Question: at which biaxial strain in the (0001) plane does the effective hole mass of ZnSiN2 (R3m) come to 0.546 mₑ, within 0.006 mₑ? I answer it with vdW-DF calculations in SIESTA. My choice is limited to -1.5, -0.75, 0, +0.75 and +1.5 %.

First run, at +1.5 %: 0.502 mₑ.

I started at one end of the available settings and the value was too low. Every remaining setting lies on one side. With +0.75 % the value is 0.543 mₑ. That is within the tolerance, so I stop here.